### Reaching a target volume per atom in ZrTi2Pb3O9 (Pm) through the biaxial strain in the (001) plane

The task is to find the biaxial strain in the (001) plane that gives ZrTi2Pb3O9 (Pm) a volume per atom of 13.294 Å³ within 0.020 Å³. Each run is a PBEsol calculation in VASP. Runs are restricted to the following settings: 0, +0.75, +1.5 and +2.25 %.

The first run is at 0 % and gives 13.171 Å³. So far the value is too low. The next setting follows from the fact that stretching a crystal usually gives it more volume, which points to +0.75 %. Its result is 13.284 Å³. The value is acceptably close to 13.294 Å³, so no further runs are needed.